It was to be determined at which pressure the volume per atom of BaZrAl2O6 (P2_1/m) comes to 13.70 Å³ within 0.04 Å³. Calculations were performed with CP2K at the rev-vdW-DF2 level. Calculations can be performed only at the following settings: 0, 1.5, 3 and 6 GPa.

The search was started at 0 GPa. The result was 14.18 Å³. A value that is too high has been obtained up to this point. Since pressure lowers the volume per atom, the setting 3 GPa is selected next, and the result is 13.69 Å³. The tolerance is met, and the search is concluded with two runs in total. An exact value of 13.70 Å³ would, by interpolation between the runs, correspond to about 2.94 GPa.